Our goal is a crystal with an effective electron mass of 0.26 mₑ, within 0.02 mₑ, among 10 crystals that contain gallium. With PBE+D3(BJ) in Quantum ESPRESSO, we calculate one candidate at a time until we find one. The structures entering these calculations come from an earlier relaxation with PBEsol. For every candidate the band gap is known from earlier calculations, and the table below summarises these values.

```
candidate             band gap (eV)
Cs2LiGaCl6 (R-3m)               3.2
AlGa4In2P7 (Imm2)               1.4
GaN (wurtzite)                  2.0
Al2GaP3 (P3m1)                  1.6
Cs4NaLiGa2Cl12 (R3m)            3.3
Al2GaP2N (Imm2)                 0.8
Al2GaSbP2 (Imm2)                0.8
AlGa2InO6 (R3)                  2.8
LuAlGa2O6 (Cm)                  3.0
AlGaSbAs (R3m)                  0.4
```

We can guide the search with a trend seen in earlier results for crystals that contain gallium: where the band gap is larger, the effective electron mass is mostly larger as well.

The calculation for Al2GaSbP2, our first candidate, yields 0.17 mₑ.

That falls short of the target, so we move to AlGa4In2P7, which has a larger band gap of 1.4 eV. The calculation gives 0.24 mₑ.

The search among the crystals is complete, since this one meets the target of 0.26 mₑ.